The band gap of films that contain gallium: a search for a target value

Calculations with r2SCAN in the unnamed plane-wave code are used to search 12 films that contain gallium. The target is a band gap of 1.80 eV, with a tolerance of 0.08 eV. One candidate is calculated at a time. Earlier calculations give the mean nearest-neighbour distance for every candidate. The following table lists them.

| candidate | crystal structure | film | mean nearest-neighbour distance (Å) |
|---|---|---|---|
| Sc3GaN4(100) | I4/mmm | 9.0 Å | 2.145 |
| Ti2AlGa(110) | Pmmm | 4.6 Å | 2.751 |
| GaInSbAs(11-20) | R3m | 6.5 Å | 2.573 |
| GaInSbN(11-20) | R3m | 3.9 Å | 2.092 |
| Ga4SbAsP2(11-20) | R3m | 4.1 Å | 2.346 |
| GaAlN2(100) | P-4m2 | 4.7 Å | 1.843 |
| GaN(110) | zinc blende | 9.5 Å | 1.902 |
| ZnGaAu(10-10) | P-62m | 12.5 Å | 2.639 |
| YGaIn2N4(010) | Cm | 8.9 Å | 2.027 |
| AlGaPd16(001) | – | 8 Å, Ga at the surface | 2.659 |
| GaInP2(110) | Pmn2_1 | 10.7 Å | 2.403 |
| Ti2GaPt2Sb(110) | I-42d | 4.3 Å | 2.507 |

The choice is guided by a trend. For films that contain gallium, those with a larger mean nearest-neighbour distance mostly show a smaller band gap.

The search starts with YGaIn2N4(010), which gives 0.92 eV.

The value is too low. A smaller mean nearest-neighbour distance is called for, so GaAlN2(100) comes next (1.843 Å). The result is 1.75 eV.

The result matches the target of 1.80 eV. This crystal is the one sought.